The question here is at which strain along [0001] under uniaxial stress the minimum direct gap of InAlSb2 (R3m) reaches 0.45 eV, within 0.01 eV. We answer it with PBE calculations in GPAW 26.7.0. The available settings for this search are -3, -2, -1 and 0 %, so the answer has to be taken from these alone.

The first run, at 0 %, gives 0.25 eV. Since the value from the first run is too low and that run already used the end of the range, every remaining candidate lies on one side. The next candidate, -2 %, gives 0.39 eV. Based on a linear estimate through the last two runs, the target should lie at about -2.9 %. At -3 %, the nearest available setting, the result is 0.45 eV. Since this matches the target of 0.45 eV within the tolerance, no further runs are needed.